## Tuning the band gap of BN (wurtzite) through the biaxial strain in the (0001) plane

Using GPAW 26.7.0 with PBE0@PBE, we search for the biaxial strain in the (0001) plane at which the band gap of BN (wurtzite) equals 7.238 eV to within 0.030 eV. Before these calculations, the structures were relaxed with a different method, PBEsol. Only the following settings can be computed: -3, -1.5, 0, +1.5 and +3 %.

We start with −1.5 % and obtain 7.084 eV.

The result falls short of the target, and we do not yet know which way to go. So we try −3 %, where the value is 6.892 eV.

By a linear estimate through the last two runs, the target lies near −0.3 %. The run at 0 %, the nearest available setting, gives 7.243 eV.

This is within the tolerance, so the search ends here.